Selecting from single layers by electron affinity

This search aims to identify, among 9 single layers, one whose electron affinity equals 4.92 eV within 0.06 eV. The electron affinity of each candidate is computed individually with LDA in GPAW 26.7.0. The underlying structures are those obtained from an earlier relaxation with PBE. The following table gives, for each candidate, the band gap taken from earlier calculations.

```
candidate      band gap (eV)
SiGeSn2S8                0.6
MnPtSe2S2                0.2
Bi2Te2S                  0.8
Sc2Sb2Te3SeS2            0.7
BiSbI6                   2.3
WMoSe4                   1.5
PbO                      2.4
Sb2Te3                   0.7
Sb2Se3                   0.7
```

Earlier results show a trend for single layers: those with a larger band gap mostly have a smaller electron affinity. Candidates are chosen with this in mind.

Beginning with WMoSe4, the calculation yields an electron affinity of 4.02 eV. To bring the result up, a candidate with a smaller band gap is needed. The next calculation is for Bi2Te2S, with a band gap of 0.8 eV, and gives 4.87 eV. The crystal thus meets the target of 4.92 eV, and the search concludes.